**Adjustment of pressure toward a set density for Si3Ge2Sn3 (R3m)**

The target was a density of 4.722 g/cm³ for Si3Ge2Sn3 (R3m), within 0.007 g/cm³, reached by varying the pressure. The calculations used PBEsol in the unnamed plane-wave code. Runs were possible only at 0, 0.5, 1, 1.5 and 2 GPa.

At 0 GPa, the first run gave 4.688 g/cm³. The last value came out too low. As pressure raises the density, the appropriate side was clear, and 1 GPa produced 4.761 g/cm³. A straight line through the last two runs reached the target at about 0.47 GPa. The nearest available setting, 0.5 GPa, gave 4.725 g/cm³. This was close enough to 4.722 g/cm³ to end the search. In total it took three runs.